# Finding the right share of As replaced by Sb for a chosen density in AlAs (NiAs type)

At which share of As replaced by Sb does the density of AlAs (NiAs type) reach 5.229 g/cm³, within 0.020 g/cm³? Calculations with r2SCAN in VASP 6.6.1 can answer this. Runs were possible at a fixed set of settings only. These were 0, 33.3, 66.7, 83.3 and 100 %.

The search begins at 100 %, with a result of 5.282 g/cm³. A value that is too high at an end of the range leaves just one direction to go. So the search moves to 66.7 %. This run gives 5.106 g/cm³. A linear estimate puts the target at roughly 90 %. We try 83.3 %, the nearest setting, and get 5.197 g/cm³. The best the search can offer is 83.3 %, with 5.197 g/cm³. It is not within the tolerance. The target of 5.229 g/cm³ lies between the results for the neighbouring settings 83.3 % and 100 %. On a straight line between those results, it would be reached at about 90 %.

Here are all the runs from this search, in the order they were carried out.

| share replaced (%) | density (g/cm³) |
|---|---|
| 100 | 5.282 |
| 66.7 | 5.106 |
| 83.3 | 5.197 |